## Matching a minimum direct gap within crystals of three elements

Among 13 crystals of three elements, one with a minimum direct gap of 4.04 eV (tolerance 0.20 eV) is wanted. Candidates are calculated singly with PBEsol in Quantum ESPRESSO. The table lists the mean nearest-neighbour distance of each candidate, taken from earlier calculations.

| candidate | mean nearest-neighbour distance (Å) |
|---|---|
| WSnO5 (C2) | 1.8964 |
| Li2HfO3 (C2/c) | 2.0546 |
| NbCoPb (half-Heusler) | 2.5876 |
| Ga4InP5 (I-4m2) | 2.3789 |
| Ga3P2N (Imm2) | 2.0967 |
| NaZnF3 (Pnma) | 2.0816 |
| TlSbO3 (R-3) | 2.1181 |
| Ti2CO6 (C2) | 1.5636 |
| ZnCN2 (I-42d) | 1.4146 |
| ScTaO4 (P2/c) | 1.9543 |
| NaSrP (half-Heusler) | 3.0209 |
| Zr3HfSe8 (P-4m2) | 2.6684 |
| BaAg2S2 (P-3m1) | 2.7115 |

The choice of candidate follows a trend seen in earlier results for crystals of three elements: a larger mean nearest-neighbour distance mostly comes with a smaller minimum direct gap.

We start with Ti2CO6. Its minimum direct gap comes out as 3.29 eV.

That is too low, so a crystal with a smaller mean nearest-neighbour distance comes next: ZnCN2, with a mean nearest-neighbour distance of 1.4146 Å. It gives 3.88 eV.

This crystal matches the target of 4.04 eV, and the search ends after two runs.